This search sought the pressure giving TiRuBi2O6 (C2/m) a lattice parameter b of 5.51 Å, within 0.01 Å. All runs used PET-OMat-S with UPET 0.3.1. Runs were possible only at 0, 4, 8, 12 and 16 GPa.

Run 1 was made at 0 GPa and gave 5.55 Å. It is known that pressure usually shortens the lattice parameters. Because the current value was too high, 4 GPa was chosen next. It gave 5.51 Å. The tolerance was met at this point, and the search for 5.51 Å was complete.